Adjusting the share of Mg replaced by Zn to obtain a given density in Mg3Sn5O8 (P4mm)

To find the share of Mg replaced by Zn for which the density of Mg3Sn5O8 (P4mm) is 5.506 g/cm³ (within 0.040 g/cm³), I ran a series of rVV10 calculations in the unnamed code. Only 0, 33.3, 66.7 and 100 % can be used as settings.

The first run, at 0 %, gives 4.759 g/cm³.
The value from the first run, taken at an end of the range, was too low. The settings left to try all lie on the same side of it. Of these, 66.7 % is next, with a result of 5.234 g/cm³.
Since the last step did not go far enough, I moved on to 100 % and obtained 5.488 g/cm³.
The run at 100 % gives 5.488 g/cm³, which meets the target of 5.506 g/cm³.